## Target mean nearest-neighbour distance for Cu4BiAs3S4 (Pm): search over the share of As replaced by P

Calculations with PET-MAD-S 1.6 in UPET are used to find at which share of As replaced by P the mean nearest-neighbour distance of Cu4BiAs3S4 (Pm) comes to 2.286 Å, within 0.006 Å. The available settings are 0, 33.3, 66.7 and 100 %. No other settings can be run.

The search begins at 0 %, which gives 2.300 Å. The first run used a setting at one end of the range. Its result was too high. Only settings on one side remain, so the next run uses 66.7 %. It gives 2.241 Å. The target is bracketed by 0 % and 66.7 %. A run at 33.3 %, in between, gives 2.268 Å. 0 % and 33.3 % are neighbours, and the target of 2.286 Å falls between their results. Neither is within the tolerance. No setting meets the target. The nearest result is 2.300 Å, from 0 %. Linear interpolation puts the target at about 15 %.